This entry records the search for a crystal, among 10 crystals that contain germanium, with a maximum zone-centre phonon frequency without LO shift of 609.6 cm⁻¹, within 10.0 cm⁻¹. The maximum zone-centre phonon frequency without LO shift is calculated with PBE in CP2K 2026.2, one candidate at a time.

The volume per atom of each candidate is known from earlier calculations and is listed below.

```json
[
  {"candidate": "ZnGeO2", "structure": "P3m1", "volume per atom (Å³)": 15.53},
  {"candidate": "Ge3Sn", "structure": "P2/m", "volume per atom (Å³)": 27.27},
  {"candidate": "Ge3Pb", "structure": "P-6m2", "volume per atom (Å³)": 28.61},
  {"candidate": "Ge3Sn", "structure": "P-3m1", "volume per atom (Å³)": 27.12},
  {"candidate": "GeSn3C2", "structure": "Imm2", "volume per atom (Å³)": 22.11},
  {"candidate": "GePbB2O6", "structure": "R-3", "volume per atom (Å³)": 11.60},
  {"candidate": "SiGe2Pb", "structure": "R3m", "volume per atom (Å³)": 27.50},
  {"candidate": "SiGeSn2", "structure": "P3m1", "volume per atom (Å³)": 29.26},
  {"candidate": "TiVGe2", "structure": "Pmm2", "volume per atom (Å³)": 15.54},
  {"candidate": "Si7Ge", "structure": "P-43m", "volume per atom (Å³)": 20.78}
]
```

For crystals that contain germanium, previous results show a tendency for the maximum zone-centre phonon frequency without LO shift to be lower where the volume per atom is larger. This is used to guide the search. The initial calculation, for SiGeSn2, returns 322.7 cm⁻¹. Too low. The search turns to GeSn3C2, whose volume per atom of 22.11 Å³ is smaller, and finds 616.6 cm⁻¹. This crystal therefore meets the target of 609.6 cm⁻¹ within the tolerance and is the one sought.